### A target minimum direct gap among crystals of space group Cm

I have 12 crystals of space group Cm to choose from and want one with a minimum direct gap of 0.7 eV, within 0.1 eV. The minimum direct gap is calculated with r2SCAN+D3(BJ) in GPAW, candidate by candidate.

Earlier calculations give the formation energy of each candidate, listed in the table below.

| candidate | formation energy (eV/atom) |
|---|---|
| ZnCdBr2Cl2 | -1.281 |
| AlIn7Te8 | -0.448 |
| Al6Te2Se3S | -0.704 |
| In2TeSe | -0.548 |
| ZrSn2Se3S3 | -0.882 |
| W3Se2S4 | -0.879 |
| BiSbTe3 | -0.194 |
| BiSbSe3 | -0.351 |
| Mo3TeSe5 | -0.679 |
| In8Se5S3 | -0.702 |
| InBi2SbTe6 | -0.253 |
| BiSbS3 | -0.392 |

For crystals of space group Cm, earlier results suggest that the minimum direct gap is mostly smaller where the formation energy is higher. I let this guide the search. I begin the search with AlIn7Te8 and obtain a minimum direct gap of 0.9 eV. Since the value is too high, I choose a crystal with a higher formation energy, namely BiSbS3 at -0.392 eV/atom. Its result is 1.2 eV. Contrary to the rule of thumb, BiSbS3 takes the value further from the target. Evidently the formation energy does not decide everything, and I continue. To bring the value down, I go to a crystal with a higher formation energy: InBi2SbTe6 (-0.253 eV/atom). It gives 0.7 eV. With this crystal I have found the one with 0.7 eV, after three runs in all.